## Selecting a crystal with a target ionisation energy from films that contain silicon

Among 17 films that contain silicon, the search is for a crystal with an ionisation energy of 2.686 eV, within 0.200 eV, and the candidates are taken one by one and calculated with PBEsol using VASP.

Earlier calculations have already provided the mean nearest-neighbour distance for every candidate, and these values are collected below.

| candidate | crystal structure | film | mean nearest-neighbour distance (Å) |
|---|---|---|---|
| HfSiO4(010) | Cmmm | 13.0 Å | 1.846 |
| CaLi2SiO4(100) | I-42m | 7.6 Å | 1.789 |
| SnSiO4(100) | I-4 | 8.0 Å | 1.684 |
| SiN2(001) | Pa-3 | 6.7 Å | 1.589 |
| SiO2(001) | P4_12_12 | 7.0 Å | 1.585 |
| Si3N4(0001) | P6_3/m | 7.3 Å | 1.681 |
| ZnSiSbAs(11-20) | – | 8 Å, As at the surface | 2.398 |
| Mg6SiGe2(001) | Immm | 13.5 Å | 2.721 |
| LaSi(010) | Pnma | 4.0 Å | 2.675 |
| Si2As2O(010) | Cmc2_1 | 6.3 Å | 1.951 |
| ZrSiC2(11-20) | R3m | 8.2 Å | 1.935 |
| Zr3Si3S4O8(001) | – | 8 Å, S at the surface | 1.840 |
| Zr3Si3Se4O8(001) | – | 8 Å, Se at the surface | 1.874 |
| TaSi2C3(11-20) | P3m1 | 6.3 Å | 1.857 |
| MgSiAs2(11-20) | P3m1 | 10.1 Å | 2.364 |
| Mg2SiSnN4(100) | I-4 | 4.7 Å | 1.898 |
| SrCaSi(001) | Pnma | 13.5 Å | 3.032 |

The choice of candidates is guided by earlier results for films that contain silicon, in which the ionisation energy is mostly lower where the mean nearest-neighbour distance is larger. The first candidate is TaSi2C3(11-20), and its ionisation energy is calculated to be 4.418 eV. Because the value exceeds the target, MgSiAs2(11-20) is tried next, since its mean nearest-neighbour distance of 2.364 Å is larger. It returns 4.729 eV. The result for MgSiAs2(11-20) moved away from the target, contrary to the rule of thumb, which shows that the mean nearest-neighbour distance is not all that counts. The search nevertheless continues. With the value too high, the next choice is SrCaSi(001), which has a larger mean nearest-neighbour distance of 3.032 Å and gives 2.532 eV. It follows that this is the crystal being looked for, found after three runs.